Setting the volume per atom of ZnHgSe2 (R3m) through the biaxial strain in the (11-20) plane

At what biaxial strain in the (11-20) plane does the volume per atom of ZnHgSe2 (R3m) reach 26.794 Å³, to within 0.040 Å³? This is answered with a series of PET-MAD-S 1.6 calculations in UPET. Runs are possible at 0, +0.8, +1.6 and +2.4 % and at no other setting.

The search begins with a run at 0 %. The result is 26.079 Å³. Because stretching a crystal usually gives it more volume and the current value is too low, the workflow selects +0.8 % as the next setting. It returns 26.321 Å³. Drawing a straight line through the two most recent points suggests about +2.36 %. The closest setting that can be used is +2.4 %, yielding 26.796 Å³. The result is close enough to 26.794 Å³, and the search stops here after three runs.

A complete list of the runs, in chronological order, is given below.

```
strain (%),volume per atom (Å³)
0,26.079
0.8,26.321
2.4,26.796
```